## Finding the biaxial strain in the (0001) plane that gives Al2GaAsP2 (P3m1) the wanted density

This search looks for the biaxial strain in the (0001) plane that gives Al2GaAsP2 (P3m1) a density of 3.16 g/cm³, within 0.01 g/cm³. All runs use GFN1-xTB in tblite. The available settings are 0, +1, +2 and +3 %, and no others can be run.

The first run, at 0 %, gives 3.30 g/cm³.

So far the result is too high. The physics helps here: stretching a crystal usually lowers its density. Following that, we go to +1 %, which gives 3.25 g/cm³.

From a straight line through the last two points, the target should be at roughly +2.8 %. At +3 %, the nearest setting, we get 3.16 g/cm³.

The target of 3.16 g/cm³ is met within the tolerance, and the search ends here.